This search looks for the biaxial strain in the (0001) plane that gives PrTiO3 (R-3c) a density of 6.484 g/cm³. The tolerance is 0.010 g/cm³. Each run uses PBE in VASP. Only -2, -1, 0, +1 and +2 % can be used. Other settings are not available for runs.

A first calculation at 0 % gives 6.443 g/cm³. So far the result is too low. Since stretching a crystal usually lowers its density, the search moves to −2 %. That run gives 6.582 g/cm³.

The last two runs define a straight line. It meets the target near −0.6 %. The run is made at −1 %, the nearest setting, and gives 6.512 g/cm³. No available setting reaches 6.484 g/cm³ within the tolerance. The target lies between the results of −1 % and 0 %, which are neighbours. Of these, −1 % is closer, at 6.512 g/cm³. The line joining the two results meets the target at about −0.6 %.

This table repeats each run described above. The rows keep the original order.

```
strain (%)  density (g/cm³)
0                     6.443
−2                    6.582
−1                    6.512
```